This section asks which biaxial strain in the (001) plane gives Cu2ZnSnS4 (I-4) a density of 4.578 g/cm³, within 0.004 g/cm³, and answers it with PBE+D3(BJ) calculations in SIESTA 5.4.2. Calculations can be done at -1, 0, +1 and +2 % and at no other setting.

Starting at +2 %, the result is 4.549 g/cm³. It is known that stretching a crystal usually lowers its density. With the current value too low, the search continues at 0 %, which yields 4.604 g/cm³. A linear estimate from the last two runs puts the target at about +0.9 %. The nearest available setting, +1 %, gives 4.576 g/cm³. This agrees with 4.578 g/cm³ to within the tolerance, and the search is complete.

For reference, the runs are listed below in the sequence in which they were performed.

| strain (%) | density (g/cm³) |
|---|---|
| 2 | 4.549 |
| 0 | 4.604 |
| 1 | 4.576 |